Calculations with PBE in VASP, made one candidate at a time, are used to find which of 14 crystals of four elements reaches a minimum direct gap of 0.5 eV, within 0.1 eV.

Previous calculations supply the volume per atom of all the candidates, gathered in the table below.

| candidate | volume per atom (Å³) |
|---|---|
| KAs4ClO6 (P6/mmm) | 18.93 |
| Al5GaInAs7 (Cm) | 24.34 |
| ScAl2Ga3N6 (P31m) | 11.80 |
| Na4PdPtF12 (R-3m) | 14.34 |
| Cs2Ge2Br3Cl3 (P-4m2) | 33.18 |
| AlGaBSb3 (C222_1) | 25.65 |
| MgCd3SeS3 (Pm) | 26.26 |
| AuSn2BiO6 (Pmm2) | 14.46 |
| La3Al2GaO9 (P-3m1) | 11.37 |
| Sc3Al2BN6 (P3m1) | 11.94 |
| BaCaW2O8 (I-4) | 15.48 |
| CaZnCdS3 (P3m1) | 25.66 |
| BaNbAsO6 (P312) | 15.10 |
| Zr3Sn2Pb5O15 (R3m) | 14.78 |

Earlier results for crystals of four elements show that those with a larger volume per atom mostly have a smaller minimum direct gap, which helps to guide the choice. First up is Sc3Al2BN6: its minimum direct gap comes out at 2.7 eV. Since the value is above the target, a crystal with a larger volume per atom comes next. AlGaBSb3, whose volume per atom is 25.65 Å³, yields 0.5 eV. This crystal is the one the search set out to find.